Here I determine the shear strain between [100] and [010] at which InOF (Fddd) reaches a maximum zone-centre phonon frequency without LO shift of 578.11 cm⁻¹, within 1.00 cm⁻¹, by calculation with PET-OMat-S in UPET. Runs are only possible at 0, +2.25, +4.5 and +6.75 %.

I start at +6.75 %, which gives 594.96 cm⁻¹. Starting from the extreme setting gave a value that is too high, so I move inward to +4.5 %. The result is 586.74 cm⁻¹. A straight line through the last two runs reaches the target at about +2.1 %. The nearest available setting is +2.25 %, which gives 578.74 cm⁻¹. I am now within the tolerance of the target and stop after three runs.